Picking a candidate from crystals of space group F-43m by elastic constant C11

We are looking among 8 crystals of space group F-43m for one with an elastic constant C11 of 337.59 GPa, give or take 8.00 GPa. Candidates are calculated one by one with PBE in Quantum ESPRESSO 7.5.

The volume per atom for each candidate is already known from earlier calculations:

| candidate | volume per atom (Å³) |
|---|---|
| Zn4SiSnO8 | 11.1 |
| GeSnO4 | 25.2 |
| MgGa4CdO8 | 11.4 |
| SiGeO4 | 19.2 |
| CsRbSnCl6 | 32.9 |
| CsRbSnBr6 | 38.2 |
| CsRbSnI6 | 47.5 |
| Be5Pd | 8.9 |

For crystals of space group F-43m, earlier results point to a trend: as the volume per atom goes up, the elastic constant C11 mostly goes down. So a larger volume per atom suggests a lower elastic constant C11, and we pick accordingly.

For the first candidate, CsRbSnBr6, the elastic constant C11 is 12.57 GPa. That is too low, so we move to a crystal with a smaller volume per atom: Zn4SiSnO8, at 11.1 Å³. It gives 183.23 GPa. Below target, so on to Be5Pd, where the volume per atom is smaller (8.9 Å³). It gives 337.35 GPa. This crystal fits the requirement, which wraps up the search after three runs.